The aim is to find the share of Ti replaced by Zr at which the lattice parameter a of TiO (P-62m) reaches 5.15 Å, to within 0.02 Å. Calculations with r2SCAN in the unnamed plane-wave code are used for this. The available settings are limited to 0, 16.7, 50, 83.3 and 100 %.

A first run at 0 % yields 4.98 Å. The search began at one end of the range, where the value came out too low. Moving to the only side left, 16.7 % gives 5.03 Å. A straight line through the last two runs reaches the target at about 57 %. The nearest available setting is 50 %, which gives 5.15 Å. This is within the tolerance, so the search ends.